Which of the 14 crystals that contain carbon reaches a mean nearest-neighbour distance of 2.3503 Å, within 0.0300 Å? We answer this by calculating candidates one at a time with LDA in CP2K 2026.2.

The mean atomic mass is already known for each candidate and is listed in the table below.

| candidate | structure | mean atomic mass (u) |
|---|---|---|
| Si7PbC8 | Pm | 31.2 |
| Si5GeSnC3 | Cm | 36.8 |
| SiGe2C | P-4m2 | 46.3 |
| Si5Ge4C | Imm2 | 44.3 |
| Si8Ge7C | F-43m | 46.6 |
| ScNi6C2S2 | Pm | 44.1 |
| Si2GeC | I-42d | 35.2 |
| GeC2O6 | C222 | 21.4 |
| GeC5 | P3m1 | 22.1 |
| V2GaC | P6_3/mmc | 45.9 |
| SnPbCS | P3m1 | 92.5 |
| Ti4Al2CN | P-3m1 | 33.9 |
| Si5SnC2 | Cm | 35.4 |
| CaCdC2O6 | R-3 | 27.3 |

A useful guide comes from earlier results for crystals that contain carbon: where the mean atomic mass is higher, the mean nearest-neighbour distance is mostly larger as well.

We started with SiGe2C, which gives 2.1165 Å. The target lies higher, so we went to a crystal with a higher mean atomic mass: Si8Ge7C, at 46.6 u, which gives 2.2329 Å. The result is below the target, which points to a crystal with a higher mean atomic mass. Next is SnPbCS (92.5 u), giving 2.3472 Å. This crystal is the one we were looking for, so the search stops here.